We wanted to find the biaxial strain in the (111) plane at which the volume per atom of BaSnO3 (cubic perovskite) came to 13.78 Å³, within 0.05 Å³, and answered this with PET-MAD-S 1.6 calculations in UPET 0.3.1. Calculations were limited to the settings -1.5, 0, +1.5 and +3 %.

We began at 0 % and obtained 14.10 Å³. The result so far was too high. Since stretching a crystal usually gives it more volume, the next run used -1.5 %, which gave 13.80 Å³. The run at -1.5 % gave 13.80 Å³, which was within the tolerance, so the search ended there.